**Screening crystals that contain silver for a chosen mean nearest-neighbour distance**

There are 12 crystals that contain silver to choose from. We want a mean nearest-neighbour distance of 2.141 Å, with a tolerance of 0.030 Å. VASP 6.6.1 computes one candidate at a time with PBEsol. The mean atomic mass is known for all candidates. The table gives it.

```
candidate,structure,mean atomic mass (u)
ScAl5Ag6O12,P-31m,42.5
Ag2O,antifluorite,77.2
Cr3Ag2TeSe5S,P31m,77.2
Al4Ag,R-3m,43.2
ZnAgF3,cubic perovskite,46.0
InAgS2,P3m1,71.7
KY2AgO4,C2/m,48.6
Cs2TiAg2Se4,P4_2/mcm,93.9
TiAgSi2,P4/nmm,53.0
Ca2AgIO6,Fm-3m,41.1
AlAgAu5Sn,R3m,154.8
LiNi3AgSnO8,R3m,38.4
```

Earlier results for crystals that contain silver show a pattern. Those with a higher mean atomic mass mostly have a larger mean nearest-neighbour distance. This guides the choice. We start with LiNi3AgSnO8. The result is 1.945 Å. The value falls short of the target. We pick a higher mean atomic mass. TiAgSi2 has 53.0 u and yields 2.626 Å. Draw a straight line through the last two points. It meets the target near a mean atomic mass of 42.6 u. ScAl5Ag6O12 is closest, at 42.5 u, and yields 1.969 Å. A straight line through the last two results puts the target at a mean atomic mass of about 45.2 u. Among those left, ZnAgF3 comes nearest, at 46.0 u. It gives 2.161 Å. This crystal is the one we were looking for. The search ends.